Below, the share of Ge replaced by Si is varied for Ge3N4 (I-43d) until its mean nearest-neighbour distance lies within 0.0040 Å of 1.7595 Å. The calculations were done in the unnamed plane-wave code with r2SCAN. Results can be looked up for the settings 0, 33.3, 50, 83.3 and 100 %, but not for any intermediate setting.

At 0 %, the first run gives 1.8455 Å. With the first run at the edge of the range and its value too high, there is just one direction left. We continue with 50 % and obtain 1.7595 Å. With this result the target of 1.7595 Å is met, and the search ends.